Aim: find among 12 crystals of space group P3m1 one whose elastic constant C33 is 67.1 GPa, within 7.0 GPa. Candidates are run one by one with PBEsol in VASP. From earlier work, the mean nearest-neighbour distance of each candidate is as follows.

```
candidate   mean nearest-neighbour distance (Å)
In2NiCu2Au                                2.624
Ga4Sb2AsP                                 2.487
Mg3Te2Se                                  2.683
AlIn2As3                                  2.542
HgCdSe2                                   2.647
In2Cu2Au                                  2.589
MgHgO2                                    2.029
LuCuS2                                    2.362
GaB2As3                                   2.125
Ga4SbAs2P                                 2.442
CdGeN2                                    1.924
MgCd2TeS2                                 2.560
```

For crystals of space group P3m1, earlier data show a lower elastic constant C33 mostly accompanying a larger mean nearest-neighbour distance. That trend informs which candidate comes next.

A first run on In2Cu2Au returns an elastic constant C33 of 230.7 GPa. That is too high, so a crystal with a larger mean nearest-neighbour distance is next: Mg3Te2Se, whose mean nearest-neighbour distance is 2.683 Å. It gives 64.5 GPa. This crystal is the one sought, and the search ends.